The task: find the biaxial strain in the (001) plane that gives SiGe2 (I4_1/amd) a volume per atom of 21.982 Å³, within 0.040 Å³. We calculate with Tersoff in LAMMPS. We restrict the search to the settings we can compute, which are 0, +1, +2 and +3 %.

Run one uses 0 % and yields 21.711 Å³.

Physics points the way here: stretching a crystal usually gives it more volume. With the value too low, we pick +1 %. The result is 21.980 Å³.

That is close enough to 21.982 Å³, and we stop here after two runs.